Out of 10 crystals that contain selenium, I want one whose formation energy comes to −0.3704 eV/atom within 0.0200 eV/atom. The calculations use PET-OMAD-S+D3(BJ) in UPET, and I do them for one candidate at a time. Earlier calculations give the volume per atom for each candidate, as follows.

| candidate | volume per atom (Å³) |
|---|---|
| Mo4TeSe3S4 (P3m1) | 17.91 |
| MgGeSe3 (R3c) | 21.45 |
| MgSe (wurtzite) | 25.29 |
| ZnCd3Se4 (Pmc2_1) | 25.71 |
| Zn6TeSe3S2 (P3m1) | 21.47 |
| Sb2TeSeS (R3m) | 25.40 |
| BiSb3Se2S4 (Cm) | 23.56 |
| WMoSe4 (Pmma) | 18.74 |
| Al4Te2SeS (Cm) | 25.34 |
| Zn2BeSeS2 (I-4m2) | 17.87 |

Earlier results for crystals that contain selenium show that those with a larger volume per atom mostly have a higher formation energy. I used this to guide the choice. I began with Zn6TeSe3S2. Its formation energy comes out as −0.6122 eV/atom. Below the target, so next comes BiSb3Se2S4, whose volume per atom is larger at 23.56 Å³. It gives −0.3671 eV/atom. That is within tolerance of the target, so this is the crystal the search was for.